Searching point defects in crystals that contain scandium for a target substitution energy

Which of 11 point defects in crystals that contain scandium has a substitution energy of −2.2 eV, within 0.3 eV? Substitution energy is calculated one candidate at a time with PBE in Quantum ESPRESSO. Change in volume per atom for each candidate, from earlier calculations:

| candidate | crystal structure | defect | change in volume (%) |
|---|---|---|---|
| YScAlN3 | P3m1 | O-doped, cell of 24 atoms | −0.415 |
| ScAlN2 | R-3m | C-doped, cell of 28 atoms | 0.958 |
| LiScSn | half-Heusler | Pb-doped, cell of 24 atoms | 4.710 |
| Sc2GaInN4 | I4/mmm | Co-doped, cell of 32 atoms | −0.316 |
| ScZr3N4 | Pm-3m | O-doped, cell of 32 atoms | 0.073 |
| YSc2N3 | C2/m | O-doped, cell of 24 atoms | −0.356 |
| ScN | rock salt | W-doped, cell of 32 atoms | −1.625 |
| ScAl2N3 | P-3m1 | O-doped, cell of 36 atoms | −0.172 |
| Sc2InN3 | P-3m1 | S-doped, cell of 24 atoms | 4.485 |
| Sc3AlN4 | Pm-3m | S-doped, cell of 32 atoms | 3.489 |
| ScAlO3 | R3c | Cd-doped, cell of 40 atoms | 4.765 |

Earlier results for point defects in crystals that contain scandium show that those with a larger change in volume per atom mostly have a higher substitution energy. This guides the choice.

Start with S-doped Sc3AlN4. Its substitution energy is 2.1 eV. To bring the result down, O-doped ScZr3N4 was tried, having a smaller change in volume per atom of 0.073 %. It gives −1.7 eV. Linear estimate from the last two results: change in volume per atom about −0.376 %. Closest remaining is O-doped YSc2N3, at −0.356 %, giving −3.2 eV. By a straight line through the last two points, the target lies near −0.070 % in change in volume per atom. O-doped ScAl2N3 (−0.172 %) is nearest and gives −2.2 eV. This is the crystal sought, found after four runs.